**Matching a wanted electron affinity within films that contain chlorine**

The aim is to find, among 12 films that contain chlorine, one whose electron affinity comes to 1.543 eV, within 0.090 eV. I ran r2SCAN in VASP for one candidate at a time. The table below lists the band gap of each candidate, taken from earlier calculations.

```
candidate       crystal structure    film  band gap (eV)
LiCl(110)               rock salt  14.3 Å            6.0
K5Br2Cl3(100)                C2/m   6.6 Å            3.9
InCl(001)                    Cmcm   9.0 Å            2.2
YClO(100)                  P4/nmm   3.9 Å            5.6
KClO3(010)                 P2_1/m   8.4 Å            5.7
CsCl(001)               rock salt  14.2 Å            5.4
Rb2ICl(110)                P4/mmm   5.8 Å            4.5
Rb2TeCl6(111)               Fm-3m  12.2 Å            2.9
CuCl(110)             zinc blende   7.5 Å            2.0
Li2HCl(11-20)                R-3m  11.6 Å            4.3
NaCl(001)               rock salt  11.2 Å            5.9
Li5NCl2(11-20)               R-3m   9.0 Å            2.1
```

In my earlier results for films that contain chlorine, those with a larger band gap mostly have a smaller electron affinity. I used this to guide the choice, but only within films that contain chlorine.

First I calculated Rb2ICl(110) and got 1.134 eV.

Since the result was too low, the next candidate needed a smaller band gap. I chose K5Br2Cl3(100), with 3.9 eV, and got 1.611 eV.

The value is close enough to 1.543 eV, so this crystal is the one I wanted, found after two runs.